Shear strain between [100] and [010] and the mean nearest-neighbour distance of Si3SnO8 (C2/m)

We seek the shear strain between [100] and [010] at which Si3SnO8 (C2/m) has a mean nearest-neighbour distance of 1.8101 Å, within 0.0006 Å. The answer comes from PBE calculations in VASP. Only the settings 0, +1.5, +3 and +4.5 % are available for runs.

A first run at 0 % gives 1.8178 Å. The search started from an extreme setting. That run gave a value that was too high. All remaining settings therefore lie on one side. The next choice was +3 %, which gave 1.8098 Å. The run at +3 % gives 1.8098 Å, close enough to 1.8101 Å. In total, two runs were needed. An interpolation between the runs gives about +2.89 % for exactly 1.8101 Å.